One candidate at a time, the electron affinity of 9 films that contain phosphorus is calculated with revPBE in GPAW 26.7.0 until one comes to 3.478 eV, within 0.040 eV. Geometries were taken from a prior relaxation with PBEsol.

From earlier calculations, the band gap values are as follows.

| candidate | crystal structure | film | band gap (eV) |
|---|---|---|---|
| Zn2PI(11-20) | R3m | 4.0 Å | 2.78 |
| CdSiP2(11-20) | R3m | 7.8 Å | 0.53 |
| Al2GaP3(11-20) | P3m1 | 9.7 Å | 1.02 |
| Al3SbAsP(010) | Cm | 6.1 Å | 0.19 |
| Ga2AsP(11-20) | P3m1 | 3.9 Å | 1.97 |
| In3SbP2(11-20) | P3m1 | 6.5 Å | 0.53 |
| Al2SbP(11-20) | P3m1 | 8.2 Å | 1.29 |
| InBAsP(11-20) | P3m1 | 7.4 Å | 0.82 |
| AlGa3As2P2(010) | Cm | 7.9 Å | 1.18 |

The choice follows a trend seen in earlier results for films that contain phosphorus: where the band gap is larger, the electron affinity is mostly smaller.

For Al3SbAsP(010), the first candidate, the electron affinity comes out as 4.878 eV. The value is above the target, so Ga2AsP(11-20) comes next. Its band gap, 1.97 eV, is larger, and its result is 3.473 eV. This crystal meets the criterion, so no further candidates are checked.